**Searching over pressure for a target volume per atom in LiBS2 (R3m)**

Our question: at what pressure does the volume per atom of LiBS2 (R3m) reach 13.863 Å³, within 0.070 Å³? We answer it with AM05 calculations in SIESTA 5.4.2. The answer must come from the settings we can actually run. Those are 0, 2, 4, 6 and 8 GPa, and only those.

We start at 8 GPa. The result is 13.597 Å³. So far the value is too low. Since pressure lowers the volume per atom, the search moves to 4 GPa. That run gives 14.229 Å³. Draw a straight line through the last two runs. It reaches the target at about 6.3 GPa. The nearest available setting is 6 GPa. It gives 13.892 Å³. The result lies within the tolerance. The search is over after three runs.